Searching crystals that contain phosphorus for a given effective electron mass

Among 14 crystals that contain phosphorus, we are looking for one with an effective electron mass of 0.319 mₑ, within 0.030 mₑ. We compute the effective electron mass for one crystal after another, using PBE+D3(BJ) in GPAW. The table below lists the band gap for each candidate, taken from earlier calculations.

```
candidate      structure  band gap (eV)
Sb2AsPS6              Cm          1.196
Al2AsP             P-4m2          1.212
Al3As2P             P3m1          1.358
Al2AsPSe4S4           P2          1.288
AlPTe2S2              C2          0.454
AlInPCl              R3m          0.464
AlIn2As2P             Cm          0.682
Al4Ga2SbAs4P        C222          1.111
In2PBr               R3m          1.148
Al3Ga3Sb3AsP2       P31m          0.306
AsPN2F4               Cm          3.730
Ga3As2P               Cm          0.781
ZrPI                P3m1          1.392
BaMg2P2            P-3m1          1.111
```

We can use a trend from earlier results: among crystals that contain phosphorus, the band gap and the effective electron mass mostly rise together. So when the effective electron mass should be larger, we pick a candidate whose band gap is larger. Our first choice is AsPN2F4, and we get 0.939 mₑ. The result exceeds the target. The next choice, ZrPI, has a smaller band gap of 1.392 eV and gives 0.668 mₑ. Too high. Al3Ga3Sb3AsP2, whose band gap is 0.306 eV, is smaller in band gap and gives 0.183 mₑ. Linearly, the last two results point to a band gap near 0.611 eV. The closest candidate still open is AlIn2As2P at 0.682 eV, which gives 0.055 mₑ. AlIn2As2P doesn't follow the rule of thumb, since its result lies further from the target. So there is more to it than the band gap. With the value below the target, Al3As2P is tried next for its larger band gap of 1.358 eV. The result is 0.322 mₑ. Al3As2P meets the target with 0.322 mₑ. That took five runs.